# Finding a crystal with a set band gap among crystals of space group P-4m2 that contain phosphorus

This search covers 9 crystals of space group P-4m2 that contain phosphorus. It looks for a band gap of 1.72 eV, within 0.03 eV. Each run is an r2SCAN calculation in VASP 6.6.1 for a single candidate.

Input data: the volume per atom of each candidate, from earlier calculations.

\begin{tabular}{lr}
\hline
candidate & volume per atom (Å³) \\
\hline
Ga4SbP3 & 22.2 \\
Al2SbP & 24.7 \\
Ga4AsP3 & 20.8 \\
Ga4As3P & 22.1 \\
Ga3InP4 & 21.5 \\
Ga2AsP & 21.5 \\
GaInP2 & 22.9 \\
In2BiP & 31.6 \\
Al4SbP3 & 22.5 \\
\hline
\end{tabular}

Guide for the search: earlier results for crystals of space group P-4m2 that contain phosphorus. In these, the band gap is mostly smaller where the volume per atom is larger.

1. First, Al2SbP is tried. Its band gap is 0.96 eV.
2. The result falls short. The search moves to a smaller volume per atom. The candidate is Ga3InP4, at 21.5 Å³. The result is 1.73 eV.

This crystal matches the target of 1.72 eV. The search is complete after two runs.